### Finding a crystal with a given mean nearest-neighbour distance among crystals of space group I-4

Goal: among 13 crystals of space group I-4, find one whose mean nearest-neighbour distance is 2.3352 Å within 0.0400 Å. Method: PBEsol calculations in the unnamed plane-wave code, one candidate after another.

We already know the mean atomic mass of each candidate. These values are listed here.

| candidate | mean atomic mass (u) |
|---|---|
| CaMgGaAgSe4 | 69.73 |
| LiAuRe2O8 | 58.69 |
| LiGeBO4 | 22.05 |
| GaAg2BSe4 | 76.52 |
| Al2AgAuS4 | 60.88 |
| Ga2CdTe4 | 108.89 |
| InPS4 | 45.67 |
| Al5AsP4 | 33.37 |
| BeSeO4 | 25.33 |
| Hg2GeSnAs4 | 111.53 |
| NaCuRe2O8 | 48.91 |
| Sc2TaVO8 | 37.48 |
| Al4GaSb5 | 78.65 |

To decide which candidate to try, we use what is known about crystals of space group I-4. Earlier results show that those with a higher mean atomic mass mostly have a larger mean nearest-neighbour distance.

1. We start with InPS4, which gives 2.1261 Å.
2. This is too low, so the next candidate should have a higher mean atomic mass. We take Al2AgAuS4, whose mean atomic mass is 60.88 u. It gives 2.3216 Å.

The value is within the tolerance. This crystal is therefore the one sought, and the search ends after two runs.